Reaching a target density in ZrMoO4 (P2_1) by varying the strain along [001] under uniaxial stress

At which strain along [001] under uniaxial stress does the density of ZrMoO4 (P2_1) come to 6.367 g/cm³, within 0.006 g/cm³? This is determined here by calculations with PBEsol, carried out in VASP. Only the settings 0, +1.5, +3 and +4.5 % were available for the runs.

At 0 %, the first calculation gives a value of 6.382 g/cm³. At this point the result is too high. It is known that stretching a crystal usually lowers its density. This points the search toward +3 %, where the value is 6.324 g/cm³. As the target lies between the results for 0 % and +3 %, we choose +1.5 %, in between, and obtain 6.351 g/cm³. Both neighbouring settings, 0 % and +1.5 %, miss the tolerance, although the target of 6.367 g/cm³ lies between their results. The search therefore reports 0 % as the closest, with 6.382 g/cm³. Interpolating linearly between the two results gives an estimate of about +0.7 %.